Calculations with MACE-MPA-0 in MACE were used to determine the strain along [100] under uniaxial stress at which the density of ZrV4N5 (Immm) reaches 6.359 g/cm³, within 0.007 g/cm³. No settings other than -1.2, 0, +1.2 and +2.4 % were considered in the calculations.

First, a run at -1.2 % is performed, giving 6.443 g/cm³.

The next run used 0 %, which gave 6.409 g/cm³. This setting was chosen on the side indicated by physics, since stretching a crystal usually lowers its density and the preceding value was too high.

The direction of the last step was correct, but the step was too small. A run at +2.4 %, further in the same direction, gives 6.339 g/cm³.

A linear estimate through the last two results gives about +1.7 %. The closest available setting, +1.2 %, is used next and yields 6.374 g/cm³.

The closest result, 6.374 g/cm³, was obtained with +1.2 %, but it lies outside the tolerance, as does the result for the other neighbouring setting. Of the two settings, +1.2 % and +2.4 %, neither reaches 6.359 g/cm³, which lies between their results. Linear interpolation gives about +1.7 %.

In the table below, the runs described above are given in chronological order.

```
strain (%)  density (g/cm³)
-1.2                  6.443
0                     6.409
2.4                   6.339
1.2                   6.374
```